### The maximum zone-centre phonon frequency without LO shift of Ga2AsP (P3m1) as a function of pressure: locating a target value

At what pressure does the maximum zone-centre phonon frequency without LO shift of Ga2AsP (P3m1) reach 358 cm⁻¹, to within 1 cm⁻¹? We answer this with PBEsol calculations in VASP. Since calculations could be done at 0, 1.5, 3 and 4.5 GPa only, the question must be answered among these values.

Starting at 0 GPa, we find 350 cm⁻¹.

3 GPa comes next, because the first run sat at an extreme of the range and fell short. It gives 366 cm⁻¹.

Drawing a straight line through the last two results, we expect the target near 1.5 GPa. We therefore run at 1.5 GPa, the closest available setting, and obtain 358 cm⁻¹.

We have thus reached 358 cm⁻¹ within the tolerance, and the search finishes here.

The following table summarises each run in turn, from first to last.

| pressure (GPa) | max. phonon at Γ, no LO shift (cm⁻¹) |
|---|---|
| 0 | 350 |
| 3 | 366 |
| 1.5 | 358 |